This search targets a volume per atom of 12.299 Å³ (within 0.009 Å³) for NiSi (Pnma), varying the strain along [001] under uniaxial stress. All runs use PBE in VASP 6.6.1. Runs can be performed at -2, -1, 0, +1 and +2 %, but not at any intermediate setting.

Starting at 0 %, we obtain 12.213 Å³. The value we have is too low, and stretching a crystal usually gives it more volume. This places the next run at +1 %, which returns 12.262 Å³.

The last two runs suggest, on a straight line, a setting of about +1.8 %. We use +2 % and get 12.294 Å³. This matches the target of 12.299 Å³ within the tolerance, so the search ends.